## In7As2P5 (R3m): volume per atom against biaxial strain in the (0001) plane

The task is to determine the biaxial strain in the (0001) plane that brings the volume per atom of In7As2P5 (R3m) to 26.634 Å³, allowing a deviation of 0.030 Å³. Each run is a PBE+D3(BJ) calculation in CP2K 2026.2. Consider only 0, +0.5, +1 and +1.5 %, since runs at any other setting are not possible here.

The first run, at +0.5 %, gives 26.826 Å³.

The current result is too high. It is known that stretching a crystal usually gives it more volume. The search therefore moves to 0 %, which gives 26.640 Å³.

This meets the target of 26.634 Å³ within the tolerance. The search ends after two runs.